Here the task is to find which strain along [1-100] under uniaxial stress gives WMoSe2S2 (P-6m2) a density of 7.18 g/cm³, within 0.01 g/cm³, and PET-MAD-S 1.6+D3(BJ) calculations in UPET 0.3.1 do the work. Keep in mind, though, that runs are possible at -0.75, 0, +0.75 and +1.5 % and nowhere in between.

First we try +0.75 %. That gives 7.21 g/cm³. What we have so far is too high. Physics helps here: stretching a crystal usually lowers its density. Following that, the next setting is +1.5 %, and it gives 7.18 g/cm³. So we have hit the target of 7.18 g/cm³ within the tolerance, and it took two runs in total.